**Finding the shear strain between [110] and [001] that gives ZnS (zinc blende) a chosen minimum direct gap**

This example asks at which shear strain between [110] and [001] the minimum direct gap of ZnS (zinc blende) equals 2.555 eV, to within 0.010 eV. We answer it by calculations in the unnamed code with r2SCAN. Calculations are available only at the following settings: 0, +2.25, +4.5 and +6.75 %.

A first run at 0 % yields 2.703 eV. Since the first run already sat at one end of the range of settings and its value was too high, the remaining candidates all lie on one side of it. Of these, +2.25 % comes next, and it gives 2.634 eV. A straight line through the last two runs reaches the target at about +4.8 %. The nearest available setting is +4.5 %, which gives 2.551 eV. This lies close enough to the target, and we stop here.